The question here is at which biaxial strain in the (001) plane the band gap of BaCaSn2O6 (P4/mmm) comes to 1.818 eV, to within 0.020 eV. Calculations with LDA in GPAW are used to find it. We are restricted here to a fixed set of settings, namely -2.4, -1.6, -0.8 and 0 %.

The first run, at 0 %, gives 1.515 eV. Since the first run sat at an extreme setting and gave too low a value, only one direction is left to search. The next run used -1.6 %. It gave 1.828 eV. This value is close enough to the target, so the search is finished.